## Locating a wanted surface energy among films that contain titanium

This section searches 12 films that contain titanium for one whose surface energy is 3.2 J/m², within 0.1 J/m². Each candidate is calculated in turn with PBEsol in Quantum ESPRESSO.

The table below collects the mean nearest-neighbour distance of the candidates, as found in earlier calculations.

```
candidate        crystal structure    film  mean nearest-neighbour distance (Å)
HfTiSi2(010)                P2_1/m   5.5 Å                                 2.48
TiO(11-20)                 WC type   7.0 Å                                 2.06
Sr2ZrTiO6(100)                I4/m  11.2 Å                                 2.04
HfTiSi4(001)                  P2/c   6.0 Å                                 2.49
Ti2NiPtSi2(010)             P2_1/m   3.7 Å                                 2.39
TiAlRu2(110)                P4/mmm   8.5 Å                                 2.56
ZrTi2CN2(110)                 I4mm   6.6 Å                                 2.09
ZrTiPb2O6(010)                Amm2   4.0 Å                                 1.98
TiN(10-10)               NiAs type   5.0 Å                                 2.01
TiMoN(100)                   I-4m2   6.3 Å                                 2.02
TiW3(010)                     Cmmm   4.5 Å                                 2.57
TiRh2W(110)                 P4/mmm   5.9 Å                                 2.57
```

Since earlier results for films that contain titanium show a larger mean nearest-neighbour distance mostly going with a higher surface energy, the mean nearest-neighbour distance is used to guide the choice. ZrTiPb2O6(010) is calculated first. Its surface energy is 1.1 J/m². This is below the target, and TiW3(010) is chosen next for its larger mean nearest-neighbour distance of 2.57 Å. It yields 3.2 J/m². The search ends here, as this crystal is the one that was looked for.